Which of the crystals that contain lithium reaches a wanted formation energy

Among 10 crystals that contain lithium, I search for a formation energy of -1.30 eV/atom within 0.07 eV/atom, using PBEsol in the unnamed code for one candidate after another.

Earlier calculations provide the mean nearest-neighbour distance for each candidate, as follows.

```
candidate    structure  mean nearest-neighbour distance (Å)
LiCuS            P-42m                               2.3734
Na3LiC2O6           Cm                               1.6112
NaLiAl2Se4      C222_1                               2.4522
Cs2LiGaF6        P-3m1                               2.1614
LiMgPt6         P4/mmm                               2.7141
LiBiTeO6          Imma                               2.0180
Li8Ag4Bi3Sb      P-43m                               2.8628
LiDy4Cd2Re        R-3m                               2.9834
Li4CuAuSb2         R3m                               2.7147
Cs2LiLaCl6       Fm-3m                               2.8104
```

I chose candidates with this in mind: among crystals that contain lithium, earlier results show that the formation energy is mostly higher where the mean nearest-neighbour distance is larger.

My first calculation is for Li8Ag4Bi3Sb and gives -0.40 eV/atom.

Since the value is above the target, I choose LiCuS, whose mean nearest-neighbour distance is smaller at 2.3734 Å. Its result is -0.74 eV/atom.

A linear estimate from the last two results points to a mean nearest-neighbour distance near 1.5673 Å. The closest remaining candidate is Na3LiC2O6, at 1.6112 Å, which gives -1.78 eV/atom.

A linear estimate gives a mean nearest-neighbour distance of about 1.9630 Å. The nearest remaining candidate is LiBiTeO6 with 2.0180 Å, and its result is -1.05 eV/atom.

The search ends here with no match. Judging by what I have computed and by the rule I followed, the mean nearest-neighbour distance should lie between 1.6112 Å and 2.0180 Å. Among the candidates I have not yet tried, none lies there. Of all the crystals I did compute, LiBiTeO6 came closest, with -1.05 eV/atom.